The question is at which strain along [010] under uniaxial stress the density of Sr2HfTiO6 (Pmm2) reaches 6.338 g/cm³, within 0.005 g/cm³. I answered it with PBEsol calculations in VASP 6.6.1. For this one, runs can be done at -1, 0, +1 and +2 % and nowhere in between.

A first calculation at 0 % comes out at 6.400 g/cm³. The value so far is too high. Since stretching a crystal usually lowers its density, the next setting to try is +1 %, and that gives 6.369 g/cm³. A straight line through the last two runs reaches the target at about +2.0 %. The nearest available setting is +2 %, which gives 6.335 g/cm³. That is within the tolerance, so the search stops here.